The volume per atom of W (bcc) should come to 16.39 Å³, within 0.07 Å³. Runs with PBEsol in SIESTA 5.4.2 search for the share of W replaced by Au that gives it. The only available settings are 0, 25, 50, 75 and 100 %.

First run at 75 %: 16.71 Å³. The result is too high. To find the direction, a second run is made at 100 %, which gives 17.24 Å³. A straight line through the last two runs reaches the target at about 60 %. The nearest available setting, 50 %, gives 16.37 Å³. This is within tolerance of the target, so the search ends.